## Which of the crystals that contain nitrogen has the target shear modulus?

We look for a crystal with a shear modulus of 145.60 GPa, give or take 6.00 GPa, among 15 crystals that contain nitrogen. The shear modulus is computed for one candidate after another, with PET-OMat-S in UPET.

From earlier calculations, the formation energy is already known for every candidate:

| candidate | structure | formation energy (eV/atom) |
|---|---|---|
| Al4As2PN | Cm | -0.567 |
| Ta2Mo3CN4 | P3m1 | -0.637 |
| Y2Al3Ga3N8 | Pm | -0.989 |
| TiNbCN | I4_1md | -1.070 |
| RbAgC2N2 | R-3 | -0.101 |
| ZrHf2Ti5N4 | Amm2 | -1.315 |
| Ba6Na2PN | P-3m1 | -0.358 |
| Zr4CN3 | Pm-3m | -1.625 |
| YGaN2 | R3m | -0.831 |
| TaNbN | P3m1 | -0.821 |
| Nb5C2N3 | C2/m | -0.798 |
| Hf3TiNb2N6 | P-3m1 | -1.532 |
| KScI2N2 | P4/mbm | -0.971 |
| HfTaNb2N4 | P3m1 | -1.247 |
| Zr3Hf3C2N2 | Pm | -1.162 |

For crystals that contain nitrogen, earlier calculations suggest that the formation energy and the shear modulus tend to move in opposite directions: a higher formation energy mostly means a lower shear modulus. That guides which candidate to try.

1. The search begins with Ba6Na2PN. Its shear modulus is 3.27 GPa.
2. Too low a value calls for a lower formation energy. The candidate ZrHf2Ti5N4, with -1.315 eV/atom, is calculated next and gives 111.69 GPa.
3. A straight line through the last two results puts the target at a formation energy of about -1.614 eV/atom. Of the candidates left, Zr4CN3 comes nearest (-1.625 eV/atom), and it gives 149.14 GPa.

This is the crystal we were looking for, so the search stops here.